# Finding a target minimum optical phonon frequency among crystals of space group Imm2 that contain phosphorus

Which of 11 crystals of space group Imm2 that contain phosphorus has a minimum optical phonon frequency of 78.12 cm⁻¹, within 5.00 cm⁻¹? The minimum optical phonon frequency is calculated for one candidate at a time, with r2SCAN in VASP. The mean atomic mass of each candidate is already known:

| candidate | mean atomic mass (u) |
|---|---|
| In3AsP2 | 80.2 |
| B3As2P | 35.5 |
| AlIn2SbP2 | 73.4 |
| B5SbAs2P2 | 38.8 |
| In3SbAsP | 95.4 |
| P3N5 | 20.4 |
| Al2InP2N | 40.8 |
| Al2GaAsP2 | 43.4 |
| Al3SbAsP | 51.4 |
| Ga3AsP2 | 57.7 |
| Al2InSbP2 | 58.7 |

For crystals of space group Imm2 that contain phosphorus, earlier results help. When the mean atomic mass is higher, the minimum optical phonon frequency is mostly lower. The choice follows this trend.

First up: B5SbAs2P2, with a minimum optical phonon frequency of 115.83 cm⁻¹. Too high. We move to a higher mean atomic mass and pick Al3SbAsP (51.4 u). The result is 78.01 cm⁻¹. The result matches 78.12 cm⁻¹ within the tolerance. The search among the crystals stops here.